The question here is at which pressure the lattice parameter a of MgZnSe2 (P6_3mc) reaches 3.8984 Å, within 0.0070 Å. I answered it with LDA calculations in VASP 6.6.1. I could run the calculations only at the following settings: 0, 2, 4 and 8 GPa.

The starting point was 0 GPa, where the value came out as 4.0424 Å.

The last result was too high, and because pressure usually shortens the lattice parameters, the following run used 4 GPa. It returned 3.9612 Å.

A straight line through the last two runs reaches the target at about 7.1 GPa. The nearest available setting is 8 GPa, and it gave 3.8959 Å.

Since this value lies within the tolerance, no further runs were needed, and the search took three runs in total.